## Screening crystals that contain indium for a target elastic constant C13

Among 9 crystals that contain indium, we look for one whose elastic constant C13 lies within 4.0 GPa of 137.1 GPa. The calculations use UPET 0.3.1 at the PET-MAD-S 1.6+D3(BJ) level, one candidate at a time.

Earlier calculations give the following values of volume per atom for the candidates.

| candidate | structure | volume per atom (Å³) |
|---|---|---|
| In2TeSe | P3m1 | 32.2 |
| Ga3In2N5 | I-4m2 | 12.8 |
| Al2InSb3 | I-4m2 | 30.7 |
| InN | wurtzite | 15.4 |
| ScInO3 | R32 | 12.1 |
| Ga2In2SeS3 | P3m1 | 24.5 |
| In8Te2Se5S | P3m1 | 30.4 |
| In4TeSe2S | R3m | 29.9 |
| GaInAs2 | P-4m2 | 25.2 |

The search draws on a trend seen in earlier results for crystals that contain indium, where a larger volume per atom mostly comes with a lower elastic constant C13.

We begin with Ga2In2SeS3, which gives 11.7 GPa. The result lies below the target. We therefore move to a smaller volume per atom and try Ga3In2N5 (12.8 Å³), which gives 138.4 GPa. With this result inside the tolerance, the crystal sought has been found.